The aim is to find the thickness of a film with (10-10) faces at which AlCuO2 (P6_3/mmc) attains a mean nearest-neighbour distance of 1.8324 Å, to within 0.0010 Å. Calculations with HSE06 in the unnamed plane-wave code provide the answer. We restrict the runs to 4.9, 7.4, 9.9 and 12.3 Å, and no intermediate settings are computed.

We begin at 12.3 Å and obtain 1.8559 Å. With the first run at the edge of the range and its value too high, every remaining candidate lies on one side. The search turns to 7.4 Å and obtains 1.8485 Å. The direction is right, but the step falls short. At 4.9 Å, further along, we obtain 1.8326 Å. This is within the tolerance of the target value, so the search ends.

The next table sets out each of these runs in the order in which they were performed.

| thickness (Å) | mean nearest-neighbour distance (Å) |
|---|---|
| 12.3 | 1.8559 |
| 7.4 | 1.8485 |
| 4.9 | 1.8326 |